**The band gap across crystals of space group R3m and the search for a target value**

Among 14 crystals of space group R3m, we look for a band gap of 2.19 eV, within 0.10 eV, and run PBE in GPAW on one candidate at a time. We take the crystal structures as relaxed with PBEsol and do not relax them again.

The known mean atomic mass of all candidates appears in the table below.

| candidate | mean atomic mass (u) |
|---|---|
| Si3Ge | 39.2 |
| AlAgPt3O8 | 65.2 |
| SiGePbC | 80.0 |
| NiS | 45.4 |
| Ca2ZrTiO6 | 31.5 |
| TaGe2B | 84.3 |
| GaAgSO | 56.4 |
| Si3GeO8 | 23.7 |
| CaZnTeSe | 78.0 |
| Cs2SeI3Br3 | 107.2 |
| Bi3Sb | 187.2 |
| GaInSbAs | 95.3 |
| MgSnO3 | 38.2 |
| NiAgPI | 81.1 |

Earlier results for crystals of space group R3m show that those with a higher mean atomic mass mostly have a smaller band gap. This guides the choice of candidates. We begin with Ca2ZrTiO6, which gives 2.92 eV. Too high. The next candidate, GaAgSO, has a higher mean atomic mass (56.4 u) and yields 0.00 eV. A linear estimate from the last two results suggests a mean atomic mass of about 37.7 u. Among those left, MgSnO3 is closest with 38.2 u. Its result is 1.23 eV. The screening stops at this point. For the target of 2.19 eV, the results so far and the guiding rule call for a mean atomic mass between 31.5 u and 38.2 u. None of the candidates still untried lies in that interval. Of the crystals computed, Ca2ZrTiO6 comes closest, with 2.92 eV.